## ScSbTe2Se (single layer): setting the minimum direct gap by means of biaxial strain in its plane

Calculations with PBEsol in GPAW are carried out at several settings of biaxial strain in its plane in order to determine where the minimum direct gap of ScSbTe2Se (single layer) reaches 0.859 eV, within 0.005 eV. The set of admissible settings is restricted to -2.4, -1.2, 0, +1.2 and +2.4 %.

Starting at 0 %, the value obtained is 0.884 eV.

As the value is too high and its dependence on the setting is not yet known, the next run is made at +1.2 %, with the result 0.861 eV.

The deviation from 0.859 eV is within the tolerance. The search is therefore complete after two runs.